Strain along [001] under uniaxial stress as a handle on the mean nearest-neighbour distance of LiAg3Rh2O6 (C2/m)

Here's a search for the strain along [001] under uniaxial stress at which LiAg3Rh2O6 (C2/m) has a mean nearest-neighbour distance of 2.044 Å (tolerance 0.001 Å). All runs are PBE, done in VASP. The calculations can only be done at 0, +1.5, +3 and +4.5 %. Any answer has to come from that set.

I started at 0 % and got 2.040 Å. The current value is too low, and stretching a crystal usually moves its atoms apart. That makes +3 % the sensible next step. It gave 2.049 Å. A straight line through the last two runs hits the target at about +1.3 %. The nearest setting available is +1.5 %, which gives 2.044 Å. That's within the tolerance, so the search is done.